### Search among crystals of space group P3m1 for a crystal with a prescribed longitudinal speed of sound

To find a crystal among 13 crystals of space group P3m1 with a longitudinal speed of sound of 4.87 km/s (within 0.10 km/s), candidates were calculated one after another at the PBEsol level using SIESTA.

The previously known mean atomic masses of the candidates are collected in the following table.

| candidate | mean atomic mass (u) |
|---|---|
| GaInSb2 | 107.0 |
| In2SbP | 95.6 |
| Hg2TeS | 140.2 |
| MgCdHgTe3 | 120.0 |
| GaBN2 | 27.1 |
| LuYO3 | 62.4 |
| AlGa2SbP2 | 58.4 |
| Al2SbP | 51.7 |
| CdHgS2 | 94.3 |
| Ga2SbP | 73.0 |
| In3AsP2 | 80.2 |
| MgZn2CdO4 | 41.4 |
| AlCuAg | 66.1 |

Earlier results for crystals of space group P3m1 show that those with a higher mean atomic mass mostly have a lower longitudinal speed of sound. This guides the choice among the candidates.

1. For the first candidate, GaInSb2, the calculation gives 3.72 km/s.
2. Since the result falls short of the target, we moved to a lower mean atomic mass and calculated In3AsP2 (80.2 u), obtaining 4.53 km/s.
3. On a linear estimate, the target should be met at a mean atomic mass near 69.0 u. AlCuAg, with a mean atomic mass of 66.1 u, is the nearest of the remaining crystals and gives 4.93 km/s.

With this result, the search has found the crystal it was looking for, after three runs.